**Which biaxial strain in the (0001) plane gives the wanted mean nearest-neighbour distance for LiRuN (P6_3mc)**

This search looks for the biaxial strain in the (0001) plane that gives LiRuN (P6_3mc) a mean nearest-neighbour distance of 2.087 Å. The tolerance is 0.002 Å. Each run uses PBEsol in Quantum ESPRESSO. The search is limited to 0, +0.8, +1.6 and +2.4 %. Runs cannot be made at any other setting.

At 0 %, the first calculation gives 2.055 Å. The value so far is too low. It is known that stretching a crystal usually moves its atoms apart. The next setting is therefore +0.8 %. It gives 2.065 Å. A straight line through the last two runs reaches the target at about +2.56 %. The nearest available setting is +2.4 %. It gives 2.087 Å. This is within the tolerance. The search ends.